The search runs over 11 crystals of space group R-3m. The target density is 6.468 g/cm³, within 0.200 g/cm³. One candidate at a time gets a PBEsol calculation in VASP 6.6.1.

For each candidate, the mean atomic mass is already known. Here it is:

| candidate | mean atomic mass (u) |
|---|---|
| KPd2O3 | 49.99 |
| Al4CoRu | 44.66 |
| Nb2V2WC5 | 53.16 |
| LaNd3Zr4O14 | 52.75 |
| HfTa4C5 | 96.23 |
| NaYbTe2 | 112.81 |
| Li6ScPb | 36.72 |
| NaHgBr2 | 95.85 |
| ZrHfSe4 | 97.60 |
| Zr2HfWF12 | 48.30 |
| CuAg | 85.71 |

Here is a rule of thumb for crystals of space group R-3m. When the mean atomic mass is higher, the density is mostly higher, too. Earlier results support this, and we use it to choose.

The first candidate is Li6ScPb. Its density comes out at 3.184 g/cm³.

We fell short. So we pick LaNd3Zr4O14, which has a higher mean atomic mass of 52.75 u. The result is 6.413 g/cm³.

This is close enough to 6.468 g/cm³. So this crystal is the one we wanted.